Suppose we need a crystal with a band gap of 1.32 eV, within 0.20 eV, and we have 12 crystals that contain zinc to choose from. The band gap is calculated with PBE+U in VASP, one candidate at a time. Before these calculations, the crystal structures had already been relaxed with a different method, PBEsol.

The table below gives the mean atomic mass of each candidate, a value we already know before the search begins.

```
candidate           mean atomic mass (u)
ZnSnO3 (C2/m)                         46
Ca3ZnF8 (Cmmm)                        28
ZnSiO3 (R-3)                          28
Rb2MgZnF6 (P4/mmm)                    37
ZnCoPb2S4 (P4/mmm)                    83
ZnGa2Se4 (Ama2)                       74
Zn2Pb2TeSe3 (Pm)                     114
Zn3CdSO3 (Pm)                         49
MgZnCu2O4 (Pmmm)                      35
Zn2TeSe (P3m1)                        84
ZnCoPb2O4 (P4/mmm)                    75
HfZnO3 (R32)                          58
```

To choose among the candidates, we rely on earlier results for crystals that contain zinc. In those, a higher mean atomic mass has mostly been accompanied by a smaller band gap. For Ca3ZnF8, the first candidate, the result is 6.31 eV. The result is too high. Following our rule, we turn to ZnCoPb2S4, which has a higher mean atomic mass of 83 u, and obtain 0.00 eV. A linear estimate from the last two results gives a mean atomic mass of about 71 u. The closest remaining candidate is ZnGa2Se4, at 74 u. The result is 0.92 eV. This is too low, so we next try a crystal with a lower mean atomic mass: HfZnO3, whose mean atomic mass is 58 u. It gives 3.76 eV. This is where the search finishes, and it finishes without finding the crystal we wanted. From what we have learned so far, and following the rule behind the search, its mean atomic mass ought to fall between 58 u and 74 u. None of the remaining candidates has a mean atomic mass in that interval, so no further runs are needed. For reference, the best result came from ZnGa2Se4, at 0.92 eV.